Which of 14 crystals of two elements has a volume per atom of 12.94 Å³, within 0.60 Å³? We calculate the volume per atom one candidate at a time with PBE+U in VASP. The table below lists the mean atomic mass of each candidate, which is already known.

```
candidate	structure	mean atomic mass (u)
GeO2	P6_222	34.9
GdS	rock salt	94.7
CuS	P4_2/mmc	47.8
VO2	P4_2/mnm	27.6
LaS	rock salt	85.5
PbSe	zinc blende	143.1
ZrS	rock salt	61.6
MgF2	rutile	20.8
CaF2	rutile	26.0
NbO2	P4_2/mnm	41.6
ZnO	wurtzite	40.7
FeF3	ReO3 type	28.2
Cu2S	Pn-3m	53.1
LuS	rock salt	103.5
```

The search relies on earlier results for crystals of two elements, in which a higher mean atomic mass mostly comes with a larger volume per atom.

Our first calculation, for VO2, yields a volume per atom of 10.23 Å³.

To bring the value up, we take ZnO, a crystal with a higher mean atomic mass of 40.7 u. The result is 11.72 Å³.

The linear estimate through the last two points is a mean atomic mass of 51.4 u. The nearest candidate still open is Cu2S, with 53.1 u. The result is 20.42 Å³.

A linear estimate from the last two results suggests a mean atomic mass of roughly 42.4 u. The closest remaining candidate is NbO2, with 41.6 u, whose calculation yielded 12.26 Å³.

By linear estimate from the last two results, the target lies near a mean atomic mass of 42.6 u. The closest remaining candidate, CuS at 47.8 u, gives 18.34 Å³.

The search ends without a match. The results so far and the rule that guides the search place the wanted crystal at a mean atomic mass between 41.6 u and 47.8 u, but none of the untried candidates falls in that range. The closest result is that of NbO2, at 12.26 Å³.